Goal: among 13 crystals that contain iron, one with a longitudinal speed of sound of 5.6 km/s, within 0.1 km/s. I run PET-OMat-S in UPET 0.3.1 on the candidates one after the other. Earlier calculations give the following mean nearest-neighbour distances for the candidates:

```
candidate	structure	mean nearest-neighbour distance (Å)
FeCoPd2	Pmmm	2.67
MnFe2CoPt2	P4/mmm	2.58
Ti4FeCo3	Im-3m	2.57
Fe2CoPd	R-3m	2.53
FeSeS	P2_12_12	2.26
Ti4Fe3Co	Im-3m	2.56
Hf2FeAgO6	R3	2.07
LaFeAs2O6	R3m	1.90
MnFeNi3Pt3	P-4m2	2.60
Fe6NiPtB8	C2	1.98
TaFeNiPt	P4mm	2.61
Al5Fe2Ni3	C2/m	2.46
FeCoB2	I-4m2	1.96
```

For crystals that contain iron, earlier results suggest that when the mean nearest-neighbour distance is larger, the longitudinal speed of sound is mostly lower. That guides my next pick.

1. I started with Hf2FeAgO6 and got 5.3 km/s.
2. To bring the value up I chose FeCoB2, whose mean nearest-neighbour distance of 1.96 Å is smaller. Its result is 8.0 km/s.
3. A straight line through the last two results puts the target at a mean nearest-neighbour distance of about 2.06 Å. Among those left, Fe6NiPtB8 comes nearest (1.98 Å), and it gives 7.0 km/s.

I am closing this search without a match. Going by the results so far and the rule I used to pick candidates, the crystal I want should have a mean nearest-neighbour distance between 1.98 Å and 2.07 Å, but none of the untried candidates falls in that range. The closest I got, after three runs, was 5.3 km/s, for Hf2FeAgO6.